This entry searches for the strain along [100] under uniaxial stress at which the Fermi velocity of TiAg (P4/nmm) is 3.752 ×10⁵ m/s, allowing 0.040 ×10⁵ m/s. PBEsol calculations in GPAW 26.7.0 supply the values. Runs are possible only at the following settings: -1.5, -0.75, 0, +0.75 and +1.5 %.

At 0 % the result is 4.021 ×10⁵ m/s.

The value is too high, but one point does not show the direction. I try +1.5 % next, which gives 4.321 ×10⁵ m/s.

A linear estimate from the last two points puts the target near -1.35 %. I run at -1.5 %, the closest setting, and get 3.628 ×10⁵ m/s.

From the last two runs, a linear estimate gives -0.96 %. The closest setting available is -0.75 %, and it gives 3.832 ×10⁵ m/s.

The search ends without a match. The target of 3.752 ×10⁵ m/s lies between the results of -1.5 % and -0.75 %, which are neighbours among the available settings, yet both fall outside the tolerance. -0.75 % comes closest, at 3.832 ×10⁵ m/s. Interpolating linearly between the two gives about -1.04 % for the target.